At which biaxial strain in its plane does the film height of CdIBr (single layer) reach 3.203 Å, within 0.006 Å? I answer this with PBEsol calculations in GPAW 26.7.0. The available settings are -0.8, 0, +0.8 and +1.6 %. I cannot run the calculation at any other value.

I start at 0 %, which gives 3.247 Å. The value is above the target. With a single run I cannot tell which direction lowers it, so I try +0.8 % next and get 3.216 Å. The last step went the right way but not far enough, so I run further on at +1.6 %. It gives 3.184 Å. Neither +0.8 % nor +1.6 % is close enough, although the target of 3.203 Å lies between their results and no setting sits between them. The better of the two is +0.8 % at 3.216 Å. Drawing a straight line between the two results, I estimate about +1.13 %.